# Matching a wanted band gap within crystals of space group Imm2

Among 13 crystals of space group Imm2, one with a band gap of 2.64 eV, within 0.10 eV, is sought. Calculations use PBE0 in VASP, for one candidate at a time. A separate relaxation with r2SCAN gave the crystal structures used here. The table below gives the known mean atomic mass of each candidate.

| candidate | mean atomic mass (u) |
|---|---|
| Cd2HgTe2S | 118.78 |
| Cd3TeSeS | 95.98 |
| Ga5As3P2 | 63.53 |
| CdHg4Te5 | 155.28 |
| CdHg4S5 | 107.51 |
| Ga2Te3 | 104.45 |
| Ga2S3 | 47.13 |
| GaInTeS2 | 75.25 |
| Zn5Te2Se2S | 77.21 |
| CdHg4Se5 | 130.96 |
| In3As2P | 87.55 |
| AlIn4Sb3P2 | 91.35 |
| Zn2HgSe2S | 86.89 |

Earlier results for crystals of space group Imm2 show that those with a higher mean atomic mass mostly have a smaller band gap. This guides the choice of candidate.

The first candidate is GaInTeS2. Its band gap comes out at 3.44 eV.

This is too high. So a crystal with a higher mean atomic mass is next: Cd3TeSeS, with a mean atomic mass of 95.98 u. It gives 2.05 eV.

By a straight line through the last two results, the target needs a mean atomic mass of about 87.18 u. We pick Zn2HgSe2S, whose mean atomic mass of 86.89 u is closest. It gives 2.03 eV.

For Zn2HgSe2S, the value moved away from the target, contrary to the rule of thumb. The mean atomic mass alone does not decide the result. We continue. Since the result is too low, Zn5Te2Se2S comes next. Its mean atomic mass of 77.21 u is lower. The calculation gives 2.64 eV.

This meets the target of 2.64 eV, so the search ends here.